Among 11 crystals of space group I-4m2, one is sought whose band gap equals 2.510 eV, to within 0.100 eV. Candidates are calculated one after another with PBE, using ABINIT 10.8.3.

Earlier calculations provide the volume per atom of each candidate, as listed in the following table.

```
candidate   volume per atom (Å³)
ZrTiSiSnO8                 11.83
TaNbB2O8                    9.04
CdHg4Te5                   36.71
Zn2CdO3                    13.69
Zn2CdS3                    22.03
Ga5Sb4As                   28.71
Si2Sn                      25.20
HfVO4                      12.58
Ga3As2N                    19.14
VGaSi2O8                    9.64
Zn2CdSe3                   25.53
```

Earlier results for crystals of space group I-4m2 show that those with a larger volume per atom mostly have a smaller band gap, and this tendency guides the choice of candidates.

The initial candidate, Ga5Sb4As, gives a value of 0.000 eV.

Since the value falls short of the target, the search turns to a crystal with a smaller volume per atom, namely TaNbB2O8 (9.04 Å³). The result is 2.913 eV.

A linear estimate from the last two results puts the target near a volume per atom of 11.76 Å³. Of the candidates still available, ZrTiSiSnO8, at 11.83 Å³, is closest, and its calculation yields 2.453 eV.

The value lies within the tolerance of the target, and the crystal sought has been identified after three runs.